**Screening crystals that contain chromium for a target elastic constant C12**

Calculations with PET-OMat-S in UPET are carried out on 13 crystals that contain chromium, one at a time, to find one with an elastic constant C12 of 56.08 GPa, within 7.00 GPa.

The volume per atom of each candidate is known from earlier calculations and is listed below.

| candidate | volume per atom (Å³) |
|---|---|
| CrFeCoAg (F-43m) | 13.987 |
| CrAuTe2 (P-3m1) | 23.704 |
| VCr2N3 (P-3m1) | 8.753 |
| Cr2AsP (P-6m2) | 15.018 |
| CrMoO6 (P4/mmm) | 13.426 |
| CrW2MoN4 (P3m1) | 9.821 |
| BaCrSb2 (I4/mmm) | 31.186 |
| MnCrSeS (P3m1) | 16.636 |
| Cr2Pt2SnSb (R3m) | 19.934 |
| Nb4CrC2N3 (P-6m2) | 10.685 |
| Cr4GaIn (P4/nmm) | 13.722 |
| CrWMo2N4 (P3m1) | 9.684 |
| Cr3PO7 (R3m) | 11.999 |

In earlier results for crystals that contain chromium, those with a larger volume per atom have mostly shown a lower elastic constant C12. The search makes use of this relation when selecting candidates.

Starting with BaCrSb2, the result obtained is 20.44 GPa. As the result is too low, a candidate with a smaller volume per atom is taken next. For CrAuTe2 (23.704 Å³), the calculation gives 55.35 GPa. This crystal meets the criterion, and no further candidates need to be examined.